Targeting a prescribed uniaxial stress of AlGaSbAs (P3m1) via the strain along [1-100] under uniaxial stress

We determine the strain along [1-100] under uniaxial stress at which the uniaxial stress of AlGaSbAs (P3m1) reaches -1.08 GPa within 0.10 GPa, using r2SCAN calculations in the unnamed plane-wave code. Calculations are available only at the following settings: -1, -0.5, +0.5 and +1 %.

Starting at +1 %, the calculation returns 0.97 GPa.

The result so far is too high. Given that more stretching needs more tensile stress, -0.5 % is chosen next and yields -0.50 GPa.

A straight line through the last two runs reaches the target at about -1.09 %. The nearest available setting, -1 %, gives -1.02 GPa.

This lies within the tolerance, and the search ends.

The runs, in chronological order, are summarized in the following table.

```
strain (%)  uniaxial stress (GPa)
1                            0.97
-0.5                        -0.50
-1                          -1.02
```